This section identifies which of 8 crystals of space group R-3m that contain fluorine reaches an elastic constant C13 of 30.62 GPa to within 1.00 GPa. Each candidate is calculated in turn with PBEsol in GPAW.

Earlier calculations give the mean nearest-neighbour distance for every candidate, as listed in the following table.

| candidate | mean nearest-neighbour distance (Å) |
|---|---|
| NaAgF2 | 2.33 |
| SrPbF4 | 2.51 |
| BaSiF6 | 1.85 |
| KLuF4 | 2.26 |
| BaTiF6 | 1.99 |
| BaCdF4 | 2.38 |
| BaGeF6 | 1.94 |
| BaCaF4 | 2.41 |

For crystals of space group R-3m that contain fluorine, earlier results indicate that the elastic constant C13 is mostly higher where the mean nearest-neighbour distance is larger. This trend guides the search.

The calculation begins with BaCaF4 and yields 54.20 GPa. To lower the result, we select BaTiF6, with a smaller mean nearest-neighbour distance of 1.99 Å. Its value is 28.45 GPa. Since the result falls short of the target, the next candidate has a larger mean nearest-neighbour distance. This is KLuF4 (2.26 Å), which gives 31.22 GPa. This matches the target of 30.62 GPa, so the search ends with this crystal.